Using r2SCAN in VASP, I searched for the biaxial strain in the (001) plane at which the band gap of Pb2SeS (P4/nmm) equals 0.715 eV, within a tolerance of 0.008 eV. As it stands, we can compute results at -1.5, -0.75, 0, +0.75 and +1.5 % and at no other settings.

The first run, at +1.5 %, gave 0.732 eV. With the extreme setting of the first run giving too high a result, every remaining candidate lay on a single side of it. Of these, 0 % was tried next, and the calculation returned 0.644 eV. As the runs at 0 % and +1.5 % lie on either side of the target, the next run was at +0.75 %, between them, giving 0.691 eV. No setting meets the requirement. The target of 0.715 eV lies between the results for +0.75 % and +1.5 %, which are neighbouring settings, but neither result is within the tolerance. The closer of the two is +1.5 %, with 0.732 eV. A straight line between the two results reaches 0.715 eV at about +1.19 %.